This record asks which of 11 crystals of two elements has an elastic constant C12 of 115.48 GPa, to within 4.00 GPa. The elastic constant C12 is calculated for one candidate at a time with PBE+rVV10L in VASP 6.6.1. For each candidate, the volume per atom is already known from earlier calculations and is given here.

| candidate | volume per atom (Å³) |
|---|---|
| InN (rock salt) | 12.911 |
| CdTe (wurtzite) | 35.492 |
| GaAs (zinc blende) | 23.426 |
| TaCu (P4/mmm) | 15.003 |
| MgBr2 (CdI2 type) | 27.444 |
| MgI2 (CdI2 type) | 34.998 |
| GaSb (zinc blende) | 29.535 |
| CdSe (wurtzite) | 29.275 |
| SnSb (rock salt) | 29.127 |
| CdS (wurtzite) | 25.646 |
| SnC (zinc blende) | 16.424 |

Earlier results for crystals of two elements show that those with a larger volume per atom mostly have a lower elastic constant C12, and this guided the choice of candidates.

1. Starting with CdS, the calculated elastic constant C12 is 49.21 GPa.
2. Too low. Moving to a smaller volume per atom, the search takes SnC, at 16.424 Å³, which returns 93.68 GPa.
3. To bring the value up, a candidate with a smaller volume per atom is needed. InN, whose volume per atom is 12.911 Å³, gives 116.53 GPa.

That matches 115.48 GPa closely enough, so the search stops after three runs.